We want to find, among 14 crystals of two elements, one with a volume per atom of 9.722 Å³, give or take 0.900 Å³. I calculate the volume per atom with r2SCAN+rVV10 in VASP 6.6.1 for one candidate after the other.

For every candidate the mean atomic mass is already available, as shown in the following table.

```
candidate           mean atomic mass (u)
La2Se3 (R-3m)                        103
GeO (rock salt)                       44
SnTe (Pnma)                          123
SiGe (NiAs type)                      50
TaW3 (Ama2)                          183
LaSe (rock salt)                     109
SnS (Pnma)                            75
BiAs (R3m)                           142
BeTe (zinc blende)                    68
CuI (P4/nmm)                          95
CrN (rock salt)                       33
NiSi2 (fluorite)                      38
Ta2N (R-3m)                          125
NiO2 (I4_1/amd)                       30
```

What helps here is that, for crystals of two elements, earlier results show a higher mean atomic mass mostly going with a larger volume per atom. I picked candidates on that basis. First came SnS. Its volume per atom came out at 24.661 Å³. Since the result is above the target, I moved to a lower mean atomic mass and took NiO2 (30 u), which gave 9.741 Å³. Since that is close enough to 9.722 Å³, this crystal is the one the search was meant to find, and the search ends after two runs.